The target is a minimum direct gap of 3.61 eV, within 0.10 eV. The candidates are 9 crystals of space group P-3m1. Each run uses B3PW91 in PySCF on one candidate. These calculations start from structures relaxed with PBEsol.

The table below lists the known mean atomic mass of each candidate.

| candidate | mean atomic mass (u) |
|---|---|
| K2BaS2 | 55.93 |
| ScGaCu2O4 | 38.22 |
| Si2Ge | 42.93 |
| GaInCu2O4 | 46.95 |
| CsRbCl2 | 72.32 |
| AlGaCu2O4 | 35.97 |
| CsRbBr2 | 94.55 |
| CsRbI2 | 118.04 |
| Si2Sn | 58.29 |

The choice of candidates is guided by earlier results. For crystals of space group P-3m1, those with a higher mean atomic mass mostly have a larger minimum direct gap. The search starts with CsRbI2. The result is 5.29 eV. This result is too high. A crystal with a lower mean atomic mass is therefore next. This is CsRbBr2, with a mean atomic mass of 94.55 u. It gives 6.07 eV. The value for CsRbBr2 moved away from the target. This shows that the mean atomic mass is only part of the picture. The search proceeds. To bring the value down, the next candidate needs a lower mean atomic mass. That is K2BaS2, with 55.93 u, which gives 4.35 eV. The straight line through the last two results points to a mean atomic mass of about 39.31 u. The next candidate is ScGaCu2O4, at 38.22 u. Its value is 3.67 eV. This is within the tolerance. This crystal is the one sought.